The aim was a mean nearest-neighbour distance of 2.166 Å for Ta4CN3 (R-3m), with a tolerance of 0.001 Å, reached by varying the pressure. All runs were done in the chgnet package at the CHGNet 0.3.0 level. Runs were available for 0, 2.5, 5 and 7.5 GPa, and only for these.

A first run was made at 0 GPa. It gave 2.187 Å. It is known that pressure usually brings the atoms closer together. With the value too high, 2.5 GPa was chosen next and gave 2.175 Å. A straight line through the last two runs reached the target at about 4.4 GPa. The nearest available setting was 5 GPa, which gave 2.170 Å. The straight line through the last two points crossed the target at about 7.0 GPa. At 7.5 GPa, the nearest setting, the result was 2.166 Å. This was within the tolerance, and the search ended after four runs.